## Selecting among crystals of space group R-3m that contain selenium by formation energy

The aim is to find, among 9 crystals of space group R-3m that contain selenium, one whose formation energy equals -0.411 eV/atom within 0.020 eV/atom. Candidates are calculated one at a time with optB88-vdW, using SIESTA.

Earlier calculations give the mean nearest-neighbour distance for every candidate, as listed in the following table.

| candidate | mean nearest-neighbour distance (Å) |
|---|---|
| MnBi2Se4 | 2.8332 |
| Cd2SeS | 2.7816 |
| Ge2SeS | 2.7977 |
| TiSe2 | 2.5871 |
| Sb4Te5Se | 3.0768 |
| Bi4Te5Se | 3.1347 |
| Pb2SeS | 3.0419 |
| Bi2SeO2 | 2.5018 |
| Sn2SeS | 2.9882 |

Earlier results for crystals of space group R-3m that contain selenium link a larger mean nearest-neighbour distance to a higher formation energy in most cases, and the candidates are chosen accordingly.

1. We start with Bi2SeO2, which gives -0.901 eV/atom.
2. Being below the target, the result calls for a larger mean nearest-neighbour distance. The next candidate, MnBi2Se4 at 2.8332 Å, gives -0.416 eV/atom.

The search is thus complete after two runs, with this crystal as the result.